The target is a maximum atomic spin moment of 4.4 μB, within 0.1 μB, among 13 crystals that contain carbon. Calculations with PBEsol in VASP were done for one candidate at a time. Earlier calculations give the mean nearest-neighbour distance for every candidate, as shown in the following table.

```json
[
  {"candidate": "Ti2Cr2CN3", "structure": "Cmm2", "mean nearest-neighbour distance (Å)": 2.043},
  {"candidate": "Ti2Sn2Pb3C3", "structure": "P3m1", "mean nearest-neighbour distance (Å)": 2.324},
  {"candidate": "SrMnCO2", "structure": "P4/mmm", "mean nearest-neighbour distance (Å)": 2.061},
  {"candidate": "Na6Mn2AsPC2O14", "structure": "Pm", "mean nearest-neighbour distance (Å)": 1.723},
  {"candidate": "FeCN2", "structure": "Cmcm", "mean nearest-neighbour distance (Å)": 1.455},
  {"candidate": "MgCo3C", "structure": "Pm-3m", "mean nearest-neighbour distance (Å)": 2.019},
  {"candidate": "TbNi2B2C", "structure": "I4/mmm", "mean nearest-neighbour distance (Å)": 1.845},
  {"candidate": "ErZrC4", "structure": "Pmmm", "mean nearest-neighbour distance (Å)": 1.887},
  {"candidate": "ErNi2B2C", "structure": "I4/mmm", "mean nearest-neighbour distance (Å)": 1.840},
  {"candidate": "Nb2CrCN2", "structure": "Imm2", "mean nearest-neighbour distance (Å)": 2.104},
  {"candidate": "Mn6GaInC2", "structure": "Fm-3m", "mean nearest-neighbour distance (Å)": 2.064},
  {"candidate": "Mn6ZnGeC2", "structure": "P4/mmm", "mean nearest-neighbour distance (Å)": 2.033},
  {"candidate": "MnCoC2O6", "structure": "R-3", "mean nearest-neighbour distance (Å)": 1.460}
]
```

Among crystals that contain carbon, previous results show that the maximum atomic spin moment is mostly smaller where the mean nearest-neighbour distance is larger, so the choice was guided by the mean nearest-neighbour distance.

For the first candidate, SrMnCO2, the maximum atomic spin moment is 1.9 μB.

Since the result is too low, I moved to Na6Mn2AsPC2O14, whose mean nearest-neighbour distance is smaller at 1.723 Å, and this gives 4.5 μB.

As this falls within the tolerance, this crystal is the one sought, and no further crystals were examined.